A target density among crystals of space group I-42m that contain sulfur

Calculations with PET-MAD-S 1.6+D3(BJ) in UPET are made, candidate by candidate, to find which of 10 crystals of space group I-42m that contain sulfur reaches a density of 3.828 g/cm³ within 0.100 g/cm³.

Each candidate is listed below with its known mean atomic mass.

```
candidate  mean atomic mass (u)
Zn2GeS4                    47.4
GaCd2AgS4                  66.3
Cu2HgSiS4                  60.5
Li3PS4                     22.5
GaInAu2S4                  88.3
Ag3PS4                     60.4
Na3PS4                     28.5
Ga2HgS4                    66.9
K3PS4                      34.6
HfZnCu2S4                  62.4
```

A trend is known from earlier results for crystals of space group I-42m that contain sulfur: a higher mean atomic mass mostly goes with a higher density. It is applied here to guide the choice. A value of 5.360 g/cm³ is calculated for the first candidate, HfZnCu2S4. As the last value lies above the target, Zn2GeS4, with a lower mean atomic mass of 47.4 u, follows. It yields 3.783 g/cm³. This crystal is therefore the one sought, and the search ends after two runs.